To find which of 9 crystals of space group Pm-3m that contain oxygen reaches a mean nearest-neighbour distance of 2.9589 Å to within 0.0300 Å, candidates were calculated in turn using r2SCAN as implemented in GPAW 26.7.0. The mean atomic mass of each candidate is already known and is listed in the following table.

| candidate | mean atomic mass (u) |
|---|---|
| Na3ClO | 24 |
| Ba3SnO | 109 |
| Rb3AuO | 94 |
| Mg3SiO | 23 |
| K3AuO | 66 |
| NbO | 54 |
| MgCu3O4 | 35 |
| Mg3CuO4 | 25 |
| Ca3GeO | 42 |

Earlier results for crystals of space group Pm-3m that contain oxygen show that those with a higher mean atomic mass mostly have a larger mean nearest-neighbour distance, and this trend guided the choice.

1. The initial candidate, Na3ClO, has a calculated mean nearest-neighbour distance of 2.4243 Å.
2. Since the value falls short of the target, the next candidate is K3AuO, whose mean atomic mass is higher at 66 u. Its result is 2.8252 Å.
3. Too low a value calls for a higher mean atomic mass, so Rb3AuO, with 94 u, follows and gives 2.9839 Å.

This crystal is therefore the one that was sought, and the search ended there.